Question: which of 12 crystals that contain gallium has a minimum direct gap of 1.827 eV, within 0.070 eV? The minimum direct gap is calculated with r2SCAN in VASP, one candidate at a time. Relaxation of the structures was done first, with LDA.

Already known for every candidate is its mean atomic mass:

```
candidate         mean atomic mass (u)
Ga2InAs3 (Imm2)                   79.8
Ga3AsP2 (P3m1)                    57.7
AlGa5AsP5 (Cm)                    50.4
AlGa2Sb3 (P3m1)                   88.6
GaIn3O6 (R3)                      51.0
YGaBiN3 (P3m1)                    68.3
GaAuC2O6 (R-3)                    38.7
RbGaF4 (I-4m2)                    38.5
AlGa4As3P2 (R3m)                  59.3
Cs4VGaP4 (I222)                   77.6
Ga3PN2 (Imm2)                     44.7
GaAlAs2 (P3m1)                    61.6
```

Guide: among crystals that contain gallium, earlier results link a higher mean atomic mass with a smaller minimum direct gap in most cases.

Starting with YGaBiN3, the calculation gives 0.774 eV.

To raise the result, the next crystal has a lower mean atomic mass: AlGa4As3P2, 59.3 u, giving 1.481 eV.

By a straight line through the last two points, the target lies near a mean atomic mass of 54.9 u. Ga3AsP2, with 57.7 u, comes closest and gives 1.830 eV.

This is the crystal sought, and the search stops here after three runs.